Screening point defects in crystals that contain gallium for a target maximum gap near the Fermi level

This section searches 11 point defects in crystals that contain gallium for one with a maximum gap near the Fermi level of 0.86 eV, within 0.08 eV, calculating one candidate at a time with SCAN in GPAW 26.7.0. Earlier calculations give the following values of distance to the site's neighbours for the candidates.

```
candidate   crystal structure                                           defect  mean distance to neighbours (Å)
GaIn3P4                  Amm2                                           25% Se                            2.653
Sc2Al3GaN6               Amm2                                          16.7% C                            2.144
Ga3AlN4                 P-43m                                         16.7% Sn                            2.082
Al2GaN3                  P3m1                       Hg-doped, cell of 24 atoms                            2.191
GaP                     I-4m2  25% Sn, +2.4% biaxial strain in the (001) plane                            2.596
AlGa2N3                 I-4m2                       Sn-doped, cell of 30 atoms                            2.095
Zn2Al3GaO8               R-3m                       Cu-doped, cell of 28 atoms                            1.963
Ga2AsP                    R3m                                         12.5% Si                            2.353
GaN                 rock salt                                         6.25% Co                            2.057
GaInN2                 Pmn2_1                                            25% S                            2.437
Ga2In5P7                 Imm2                       Pb-doped, cell of 28 atoms                            2.696
```

Since earlier results for point defects in crystals that contain gallium show a smaller maximum gap near the Fermi level mostly where the distance to the site's neighbours is larger, the candidates are chosen with this in mind.

1. For Ga3AlN4 with 16.7% Sn, the first candidate, the result is 1.96 eV.
2. With the value above the target, GaInN2 with 25% S is tried next for its larger distance to the site's neighbours of 2.437 Å. The result is 0.25 eV.
3. According to a straight line through the last two results, the target corresponds to a distance to the site's neighbours near 2.310 Å. Ga2AsP with 12.5% Si, whose distance to the site's neighbours of 2.353 Å is closest among those left, yields 0.83 eV.

With this crystal found, the search is complete after three runs.